The task is to find the biaxial strain in the (0001) plane that brings the volume per atom of SrGaSiH (P3m1) to 17.60 Å³. A deviation of up to 0.04 Å³ is accepted. We use PBEsol in Quantum ESPRESSO 7.5. The available settings are -2, -1, 0, +1 and +2 %. No others can be used.

We start at 0 %. The result is 18.05 Å³. A value that is too high calls for a change of setting. Since stretching a crystal usually gives it more volume, the change went toward -2 %. This gave 17.60 Å³. The result lies within the tolerance. No further runs are needed.